Selecting a crystal by Young's modulus among crystals that contain tantalum

Here, 8 crystals that contain tantalum are candidates, and the task is to find one whose Young's modulus is 175.0 GPa, within 8.0 GPa. Young's modulus is calculated for each in turn with PET-OMat-S in UPET.

The table below lists the formation energy of each candidate, taken from earlier calculations.

```
candidate    structure  formation energy (eV/atom)
ZrTaAl4Co6        Pmm2                       −0.46
Na2TaNbN4         C2/m                       −0.87
Zr2TaNbC2N2         Pm                       −1.13
Hf3TaC4           R-3m                       −0.95
TaNbP2              Pc                       −0.96
Ta3NbSi2          Fmm2                       −0.57
Ta2NbWMo2         Cmm2                       −0.07
TaVSi4          P6_222                       −0.45
```

Earlier results for crystals that contain tantalum show that those with a higher formation energy mostly have a lower Young's modulus, and this guides the choice.

The first candidate is Zr2TaNbC2N2, with a Young's modulus of 371.9 GPa.

Too high. Next comes TaVSi4, whose formation energy is higher at −0.45 eV/atom, and it gives 303.5 GPa.

Since the result is too high, Ta2NbWMo2 is chosen for its higher formation energy (−0.07 eV/atom). It gives 172.7 GPa.

This matches the target of 175.0 GPa within the tolerance, and after three runs the crystal sought has been found.